## Searching crystals that contain nickel for a given density

Problem: which of the 13 crystals that contain nickel has a density of 13.52 g/cm³, to within 0.20 g/cm³? The density is calculated with PBEsol in VASP, one candidate at a time. The table gives the known mean atomic mass of each candidate.

| candidate | structure | mean atomic mass (u) |
|---|---|---|
| CoNiCu4 | R-3m | 62.0 |
| Na2NiGeO4 | P-3m1 | 30.2 |
| CoNiPdSi6 | Imm2 | 43.6 |
| CoNiPdPt | P4mm | 104.8 |
| Fe2CoNi | I-4m2 | 57.3 |
| Ni2AuSi | Heusler | 85.6 |
| ZrNi4Sn | F-43m | 74.1 |
| Ni3Pd3Si2Ge | Pm | 69.3 |
| Ni3Cu2PdSn2 | Pn-3m | 80.9 |
| CoNi2Rh | Heusler | 69.8 |
| CoNiPd6 | P4/mmm | 94.5 |
| Nb3NiSe6 | P6_322 | 81.1 |
| Co3Ni2Ru3 | Pmm2 | 74.7 |

Among crystals that contain nickel, a higher mean atomic mass has mostly gone with a higher density in earlier results, and we use this to choose.

Starting with CoNi2Rh, the calculated density is 10.10 g/cm³.

Too low. We therefore take CoNiPd6, whose mean atomic mass is higher (94.5 u), and obtain 11.50 g/cm³.

Below target, so the next candidate has a higher mean atomic mass. This is CoNiPdPt, at 104.8 u, giving 13.64 g/cm³.

That matches the target within the tolerance, and the search is complete after three runs.